## Adjusting the share of Sr replaced by Ca to bring SrMg2 (P6_3/mmc) to a target formation energy

Aim: find the share of Sr replaced by Ca at which SrMg2 (P6_3/mmc) has a formation energy of -0.1085 eV/atom (tolerance 0.0006 eV/atom). Method: PBEsol, run in VASP. We are restricted to 0, 25, 50, 75 and 100 %. Any other setting cannot be run.

Began at 100 % and got -0.1133 eV/atom. A value below the target at the end of the range leaves only one direction open. The run with 75 % comes next and gives -0.1083 eV/atom. That meets the target of -0.1085 eV/atom within tolerance. No further runs needed. By interpolation between the runs, the setting for exactly -0.1085 eV/atom is about 76.0 %.